This search looks for the biaxial strain in the (0001) plane giving TaNbC2 (R-3m) a density of 10.93 g/cm³, with a tolerance of 0.02 g/cm³. Each run is a PBEsol calculation in VASP 6.6.1. Worth bearing in mind that runs are limited to 0, +1.2, +2.4 and +3.6 %.

Starting at 0 %, the result is 11.25 g/cm³.

Current result too high. Physically, stretching a crystal usually lowers its density. That points towards +2.4 %, which returns 10.92 g/cm³.

This meets the target of 10.93 g/cm³ to within the tolerance, and the search ends.

Between the runs, an interpolation puts the exact value of 10.93 g/cm³ at about +2.33 %.